We search for the biaxial strain in the (11-20) plane at which the volume per atom of Ca2PbF6 (P-3m1) reaches 15.183 Å³ within 0.010 Å³, using PBE calculations in Quantum ESPRESSO. The available settings are limited to -0.5, 0, +0.5 and +1 %.

A first run at 0 % gives a value of 15.253 Å³. So far the result is too high. From physics, stretching a crystal usually gives it more volume. This points to -0.5 %, and the run gives 15.181 Å³. This value is within the tolerance, which ends the search. Interpolating between the runs, we estimate that exactly 15.183 Å³ is reached at about -0.486 %.